Crystal selection by minimum direct gap among crystals that contain magnesium

Target: minimum direct gap of 4.492 eV, tolerance 0.100 eV. Candidates: 10 crystals that contain magnesium. Method: PBEsol. Program: CP2K. Calculations are made one candidate at a time. Atomic positions and cell parameters were taken from a preceding PBE relaxation. The mean atomic mass of each candidate is already known and is listed below.

| candidate | structure | mean atomic mass (u) |
|---|---|---|
| MgWO4 | P2/c | 45 |
| MgSn2O3 | P2_1/m | 52 |
| Mg3Hg3Se5S | Cm | 92 |
| MgCd2Se3 | P6_3mc | 81 |
| MgZnGe2O6 | R3 | 33 |
| MgPdO2 | Pmna | 41 |
| MgZnCd2S2O2 | Amm2 | 51 |
| MgZnSi2O6 | R3 | 24 |
| SrLi8MgB4O12 | P2/m | 15 |
| BaMgC2O6 | R-3c | 28 |

Selection rule, valid for crystals that contain magnesium: a higher mean atomic mass mostly indicates a smaller minimum direct gap, according to earlier results.

Run 1, MgZnSi2O6: 4.264 eV.

To raise the result, SrLi8MgB4O12 is chosen, whose mean atomic mass is lower (15 u). Its value is 4.501 eV.

This crystal meets the criterion, which concludes the search.